Calculations with WC in SIESTA 5.4.2 are used to find the biaxial strain in the (110) plane at which the band gap of GeC (zinc blende) equals 1.40 eV to within 0.02 eV. The search is confined to -2.25, -1.5, -0.75 and 0 %, since runs are possible at these settings only.

A first run at 0 % gives a value of 1.59 eV. With -0.75 %, the next run gives 1.52 eV. This follows from the first run, which used the outermost setting and returned a value that was too high, so only one side of the range was left to search.

A straight line through the last two runs reaches the target at about -2.04 %. The nearest available setting, -2.25 %, gives 1.28 eV. By a linear estimate the target lies at about -1.50 %. The nearest setting, -1.5 %, is run next and gives 1.41 eV. This agrees with the target within tolerance, which ends the search.